### Finding the biaxial strain in the (001) plane that gives Si4Ge5Sn (Imm2) a chosen density

The question for Si4Ge5Sn (Imm2) is at which biaxial strain in the (001) plane its density reaches 4.447 g/cm³, within 0.010 g/cm³. We answer it with PBEsol calculations in VASP 6.6.1. We cannot choose the setting freely, because runs are possible only at -2, -1, 0, +1 and +2 %.

Our first run is at 0 %. It gives 4.388 g/cm³.

Our current result is too low. We know from physics that stretching a crystal usually lowers its density. This points to -2 % as the next setting, and the calculation gives 4.499 g/cm³.

A straight line through the last two runs reaches the target at about -1.1 %. The nearest setting available is -1 %, which gives 4.445 g/cm³.

The result therefore meets the target of 4.447 g/cm³ within the tolerance, and we end the search.